# Finding the biaxial strain in the (10-10) plane that gives Ge (P6_3/mmc) its target volume per atom

The question for Ge (P6_3/mmc) is at which biaxial strain in the (10-10) plane its volume per atom reaches 22.50 Å³, within 0.06 Å³. We answer it with Tersoff calculations in LAMMPS. We can run the calculations at -2.4, -1.6, -0.8 and 0 % and at no other settings.

First up is -0.8 %, giving 22.35 Å³.

So far the result is too low. We know that stretching a crystal usually gives it more volume, so that points to 0 % as the next setting. It gives 22.63 Å³. Bottom line: no available setting meets the tolerance. The results for neighbours -0.8 % and 0 % sit on either side of 22.50 Å³. The nearer one is 0 %, at 22.63 Å³, and a straight-line fit between the two reaches the target at about -0.37 %.